The question for KH (rock salt) is which strain along [111] under uniaxial stress gives a mean nearest-neighbour distance of 2.8017 Å within 0.0010 Å. Runs with PBE+D3(BJ) in VASP settle it. Only the settings -2, -1, 0, +1 and +2 % can be computed, and the search is restricted to them.

The search begins at 0 %, which gives 2.7938 Å. The value so far is too low. Since stretching a crystal usually moves its atoms apart, the next run moves to +1 %. It gives 2.7990 Å. Since the last step fell short, we go on to +2 %, which returns 2.8047 Å. Neither +1 % nor +2 % meets the tolerance, although the target of 2.8017 Å lies between their results and the two settings are neighbours. The closest result is 2.7990 Å, from +1 %. Drawing a straight line between both results gives about +1.5 % for the target.